# Pressure required for a target lattice parameter c in AlB5P6 (Amm2)

The aim was a lattice parameter c of 17.446 Å for AlB5P6 (Amm2), with a tolerance of 0.002 Å, reached by varying the pressure. All runs were done in the unnamed plane-wave code at the PBE+D3(BJ) level. Runs were available for 0, 0.5, 1 and 2 GPa, and only for these.

At 0 GPa, the starting point, the result was 17.495 Å.

It is known that pressure usually shortens the lattice parameters. With the value too high, 1 GPa was chosen next and gave 17.470 Å.

From the last two runs, a linear estimate placed the target near 1.96 GPa. Since 2 GPa was the closest available setting, it was used, giving 17.447 Å.

The search ended here, since the result was within the tolerance.